KNbO3 (Amm2): finding the right biaxial strain in the (100) plane for a target mean nearest-neighbour distance

Here's the question. At what biaxial strain in the (100) plane does the mean nearest-neighbour distance of KNbO3 (Amm2) reach 2.072 Å, within 0.001 Å? We answer it with PBEsol calculations in CP2K. We can't pick any setting we like. We can run at -1, 0, +1 and +2 %, and only there.

We start at 0 %. That gives 2.081 Å. We're above the target. Which way to move? One run can't say. So we try +2 %, and get 2.068 Å. The straight line through the last two results reaches the target near +1.4 %. So next is +1 %, the closest we have. That gives 2.074 Å. So the search ends without a match. The target is 2.072 Å. It sits between +1 % and +2 %. There is no setting between those two. The best we have is +1 %, which gives 2.074 Å. A linear estimate puts the target at about +1.3 %.

Let's put all the runs in one table, first to last.

\begin{tabular}{lr}
\hline
strain (\%) & mean nearest-neighbour distance (Å) \\
\hline
0 & 2.081 \\
2 & 2.068 \\
1 & 2.074 \\
\hline
\end{tabular}